The question was at which strain along [001] under uniaxial stress the uniaxial stress of IrWO6 (P4/mmm) reaches 9.57 GPa, to within 1.00 GPa. I've tried to answer it with r2SCAN calculations in VASP. The calculations can only be run at -2.4, -1.2, +1.2 and +2.4 %.

At -2.4 %, the starting point, the result was -16.04 GPa. Because more stretching needs more tensile stress, a value that is too low tells you which side of the range to search. I therefore went to +1.2 % and got 6.63 GPa. That was the right direction but not far enough. Continuing to +2.4 % gave 12.43 GPa. So the search ends without a match. The target, 9.57 GPa, falls between the results for the neighbouring settings +1.2 % and +2.4 %, and neither is within the tolerance. The closest result is 12.43 GPa, for +2.4 %. On a straight line between the two, the target would be met at about +1.8 %.